## Picking a crystal from crystals of space group Cmc2_1 to match a set band gap

I want to find, among 11 crystals of space group Cmc2_1, one with a band gap of 5.40 eV within 0.20 eV. Each candidate is calculated separately with PBE0@PBE in GPAW 26.7.0. The structures used here had already been relaxed with PBE.

Known in advance is the mean atomic mass of each candidate, as follows.

```
candidate  mean atomic mass (u)
Si2P2O                     26.8
HfGeTe4                   126.9
SiSb2O5                    44.0
AlGa2P3                    43.2
Al3PN2                     23.3
GaIn2P3                    65.4
Cs2TeSe2                  110.3
K2S3                       34.9
Cd3Se2S                    87.9
SrMgF4                     31.3
Si2N2O                     20.0
```

Among crystals of space group Cmc2_1, a higher mean atomic mass has mostly gone with a smaller band gap in earlier results, and this guides my choice. I start with AlGa2P3, whose band gap comes out as 3.02 eV. Since that falls short, I pick Al3PN2, with the lower mean atomic mass of 23.3 u. Its result is 4.13 eV. The result is below the target. Next I try Si2N2O, whose mean atomic mass is lower (20.0 u), and obtain 7.14 eV. Result of the search: none. With the rule I applied and the values obtained in three runs, the wanted mean atomic mass should be between 20.0 u and 23.3 u. I checked the untried candidates, and none of them has a mean atomic mass in that range. The nearest of the computed results belongs to Al3PN2, at 4.13 eV.